This section searches 13 crystals that contain potassium for a maximum zone-centre phonon frequency without LO shift of 728 cm⁻¹ within 20 cm⁻¹. Each candidate is calculated in turn with MACE-MPA-0 in MACE.

The following table shows the volume per atom of each candidate, taken from earlier calculations.

```
candidate       structure  volume per atom (Å³)
KLaNbBiO6           F-43m                15.731
K2La2Si3O10        I4/mmm                11.951
K4ZnAsP               R3m                35.729
KLaScHfO6           F-43m                14.111
KLaRu2O6             Amm2                12.661
KGdCo2O6           P4/mmm                11.102
KNaO         half-Heusler                19.133
KLa2TaO6             P4mm                15.657
K3ICl2              P-6m2                36.718
KInO2                R-3m                17.519
KBaNbPbO6           F-43m                14.976
KBiTe2               R-3m                37.844
KLaRu2S6           P4/mmm                20.695
```

Earlier results establish a rule that holds for crystals that contain potassium: as the volume per atom rises, the maximum zone-centre phonon frequency without LO shift mostly falls. This rule steers the search.

We calculate K2La2Si3O10 first and obtain 991 cm⁻¹.

We continue with KLaRu2S6, whose volume per atom is larger at 20.695 Å³, because the last result is too high. This yields 499 cm⁻¹.

A linear estimate from the last two results places the target near a volume per atom of 16.625 Å³. The nearest remaining candidate is KInO2 (17.519 Å³), which yields 477 cm⁻¹.

For KInO2, the result departs from the target despite the rule of thumb. The volume per atom alone does not determine the outcome. Since the result is too low, the next candidate has a smaller volume per atom. We choose KLaScHfO6 (14.111 Å³) and obtain 780 cm⁻¹.

A straight line through the last two results puts the target at a volume per atom of about 14.696 Å³. Of the remaining candidates, KBaNbPbO6 comes closest, with 14.976 Å³, and gives 730 cm⁻¹.

The result matches the target within the tolerance, which identifies this crystal as the one sought.